This section searches for the share of Se replaced by S that brings the density of Ti2TeSe3 (P3m1) to 5.35 g/cm³, to within 0.06 g/cm³, using PBE+D3(BJ) calculations in VASP 6.6.1. For this question the available settings are 0, 33.3, 66.7 and 100 %. No other values can be computed.

A first run is made at 100 %. It gives 4.43 g/cm³. A result below the target from the first run, made at an extreme setting, leaves only one side of the range to explore. The search therefore moves to 66.7 %, where the value is 4.85 g/cm³. Drawing a straight line through the two latest points puts the target at roughly 27 %. At 33.3 %, the nearest available setting, the result is 5.33 g/cm³. This meets the target of 5.35 g/cm³ within the tolerance, and no further runs are needed.